**Finding a crystal with a chosen effective electron mass among crystals that contain lead**

Here we search among crystals. There are 17 crystals that contain lead to choose from. We want an effective electron mass of 0.980 mₑ (within 0.030 mₑ). Each calculation uses Quantum ESPRESSO with PBE and covers one candidate.

Before we start, here is the minimum direct gap of each candidate, taken from earlier calculations.

```
candidate      structure  minimum direct gap (eV)
KPb2PCl2           P-6m2                    0.528
SnPbB2O6             R-3                    3.684
ZrTi2Pb3O9          P4mm                    2.825
Pb2SbPO6           Fm-3m                    2.193
Li8PbO6              R-3                    2.489
PbSe            P6_3/mmc                    1.187
Sc2PbTe4            Pnma                    0.719
MgMoPb2O6           C2/m                    1.919
CsInPb2F6             R3                    3.626
Ca2PbF6            P-3m1                    5.036
LaTaPb2O6           Pmm2                    2.146
SrPbO2            P4/mmm                    0.366
CaPbS2            P4/mmm                    0.775
Sr3PbF8             Cmmm                    5.335
HfMoPbO6           F-43m                    1.383
W2Pb6Br3ClO10       Amm2                    2.619
LiPbIO              C2/m                    2.496
```

We can use a trend seen in crystals that contain lead. Those with a larger minimum direct gap mostly have a larger effective electron mass. We start with CaPbS2. The result is 0.160 mₑ. Since the value is too low, a crystal with a larger minimum direct gap is chosen next. This is SnPbB2O6, with 3.684 eV, and it gives 0.519 mₑ. With the result below the target, the search moved to Sr3PbF8, whose minimum direct gap is larger at 5.335 eV, and obtained 0.983 mₑ. So this is the crystal that matches the target of 0.980 mₑ. The search ends.